**Crystals of space group Pmmm that contain silicon screened for a target density of states near the Fermi level**

The task is to find, among 12 crystals of space group Pmmm that contain silicon, a crystal with a density of states near the Fermi level of 0.45 states/eV per atom, within 0.01 states/eV per atom. Candidates are calculated one after another with PBEsol in VASP. Earlier calculations give the volume per atom for each candidate, as shown below.

| candidate | volume per atom (Å³) |
|---|---|
| Ta4Si3Ge | 15.668 |
| ZrHfTa2Si4 | 16.298 |
| Hf2TiNbSi4 | 15.896 |
| Ti2CdSi | 15.991 |
| ZrTi2PdSi4 | 14.873 |
| ZrTiTa2Si4 | 15.629 |
| ZrHfSiGe | 17.884 |
| Na6SiTe | 37.238 |
| Zr2TiTaSi4 | 16.107 |
| Hf2SiGe | 17.647 |
| Ta2SiGe | 15.938 |
| ZrNbMo2Si4 | 15.261 |

For crystals of space group Pmmm that contain silicon, earlier results indicate that a larger volume per atom mostly goes with a lower density of states near the Fermi level, and the choice of candidates is guided by this.

For ZrNbMo2Si4, taken first, the result is 0.57 states/eV per atom. Too high. We move to a larger volume per atom and take ZrHfSiGe, whose volume per atom is 17.884 Å³. The result is 0.43 states/eV per atom. From the last two results, a linear estimate places the target near a volume per atom of 17.509 Å³. Hf2SiGe, with 17.647 Å³, is the nearest candidate left and gives 0.45 states/eV per atom. With this value the target of 0.45 states/eV per atom is met within the tolerance, and this crystal is taken as the one sought.